Which of 12 crystals that contain tellurium has a mean nearest-neighbour distance of 2.736 Å, within 0.020 Å? The mean nearest-neighbour distance is calculated with vdW-DF-cx in SIESTA, one candidate at a time.

For every candidate the mean atomic mass is known beforehand. It is given below.

| candidate | structure | mean atomic mass (u) |
|---|---|---|
| PbTe | rock salt | 167 |
| Mg2Zn3Te4Se | R3m | 83 |
| Pb2TeS | R-3m | 144 |
| ReTe2 | P6_3/mmc | 147 |
| Hg2TeS | R-3m | 140 |
| CaZnTeSe | R3m | 78 |
| MoTe2 | P6_3/mmc | 117 |
| Zn5TeSeS3 | C222 | 63 |
| Sn3TeSe4S | Cm | 92 |
| Cd4TeSe3 | P-43m | 102 |
| NbMoTe2Se2 | P-6m2 | 100 |
| Mg2GaCuTe4 | I-42m | 87 |

Previous results show that, for crystals that contain tellurium, the mean atomic masses and mean nearest-neighbour distances mostly rise together: a higher mean atomic mass goes with a larger mean nearest-neighbour distance. The choice was made accordingly. The first candidate is Zn5TeSeS3. Its mean nearest-neighbour distance comes out as 2.411 Å. The value falls short of the target. A higher mean atomic mass is chosen, that of MoTe2 (117 u), giving 2.745 Å. This result meets the target of 2.736 Å, so the crystal sought has been found, after two runs.